Using PBEsol in SIESTA, I search for the biaxial strain in the (001) plane that gives Si2GeO6 (C2) a strain normal to the plane of −1.1 %, with a tolerance of 0.1 %. The workflow only runs at a fixed set of settings, so I can choose among -2.4, -1.2, +1.2 and +2.4 % and no other values.

The first run, at −1.2 %, gives 0.5 %. The value so far is too high. Since a crystal that is stretched in a plane usually gets thinner across it, I moved to +2.4 %, which gave −1.1 %. With that, the target is met and no further runs are needed.